Among 11 crystals of space group C2/m, we seek one with a minimum direct gap of 3.65 eV ± 0.10 eV, computing candidates in turn with LDA using CP2K 2026.2. The underlying crystal structures were obtained by relaxation with PBE. The table gives the known mean atomic mass of every candidate.

```
candidate	mean atomic mass (u)
Sc7InN8	33.8
Sc4AlInN6	33.8
YSc2AlN4	32.7
YAl3N4	28.2
Si4Ge	37.0
YIn3N4	61.2
LaInCu2O4	55.6
Y2Si2O7	31.5
Mg2Al3GaO8	23.4
YGa3N4	44.3
Sc2GaN3	33.6
```

For crystals of space group C2/m, earlier results link a higher mean atomic mass mostly to a smaller minimum direct gap. This guides the selection. First, YSc2AlN4 is calculated: 1.11 eV. This is too low, so a crystal with a lower mean atomic mass follows: Mg2Al3GaO8 (23.4 u), giving 3.63 eV. This crystal fulfils the requirement, and the search is complete after two runs.